# Finding the right pressure for a chosen lattice parameter b in Ba2SrTi3O9 (Cmmm)

The question here is which pressure brings the lattice parameter b of Ba2SrTi3O9 (Cmmm) to 16.87 Å, within 0.03 Å. We answer it with rigid-ion Morse calculations in LAMMPS. Only 0, 5, 10 and 20 GPa are available as settings for the runs.

To begin with, a run at 10 GPa gives 16.57 Å. The value so far is too low. Since pressure usually shortens the lattice parameters, the next setting to try is 0 GPa, which gives 16.87 Å. With this result inside the tolerance, the search is complete after two runs.